**Selection of a crystal by mean nearest-neighbour distance from crystals of space group P1 that contain selenium**

Which of 10 crystals of space group P1 that contain selenium has a mean nearest-neighbour distance of 2.577 Å, within 0.020 Å? We calculated the mean nearest-neighbour distance with r2SCAN+rVV10 in VASP, one candidate at a time.

The mean atomic mass of each candidate is already known and is listed below.

| candidate | mean atomic mass (u) |
|---|---|
| Sn8Se5S3 | 90 |
| Re2Se4Cl5 | 79 |
| Ge2SeS | 64 |
| Sn8Se7S | 96 |
| Ge5Sn3Se8 | 84 |
| Ge4Sn4Se7S | 84 |
| Sn3Sb6Te7Se5 | 113 |
| Ge4Sn4SeS7 | 67 |
| Sn4SeS3 | 81 |
| SnSb2TeSe3 | 104 |

For crystals of space group P1 that contain selenium, earlier results indicate that the mean nearest-neighbour distance is mostly larger where the mean atomic mass is higher. The search made use of this relation.

The search started with Ge2SeS, whose mean nearest-neighbour distance comes out as 2.457 Å.

With the value below the target, the search moved to Re2Se4Cl5, a crystal with a higher mean atomic mass (79 u), which gives 2.249 Å.

The outcome for Re2Se4Cl5 does not follow the rule of thumb, suggesting that the mean atomic mass accounts for only part of the variation. As the result falls short of the target, we turned to a crystal with a higher mean atomic mass, namely SnSb2TeSe3 (104 u), which yields 2.883 Å.

A straight line through the two most recent results meets the target at a mean atomic mass near 92 u. The nearest remaining candidate, Sn8Se5S3 with 90 u, gives 2.669 Å.

As the result exceeds the target, we turned to a crystal with a lower mean atomic mass, namely Ge5Sn3Se8 (84 u), which yields 2.589 Å.

This crystal thus satisfies the target of 2.577 Å within the tolerance and is the one sought.